The question here is at which strain along [1-100] under uniaxial stress the mean nearest-neighbour distance of BN (P-6m2) reaches 1.4214 Å, within 0.0020 Å. We'll answer it with rVV10 calculations in the unnamed code. The runs are limited to -4.5, -3, -1.5 and 0 %, with nothing in between.

The first run, at −1.5 %, gives 1.4366 Å. So far the result is too high. The physics helps here: stretching a crystal usually moves its atoms apart. Following that, we pick −3 %, which comes out at 1.4215 Å. That lands inside the tolerance around the target of 1.4214 Å, so we stop.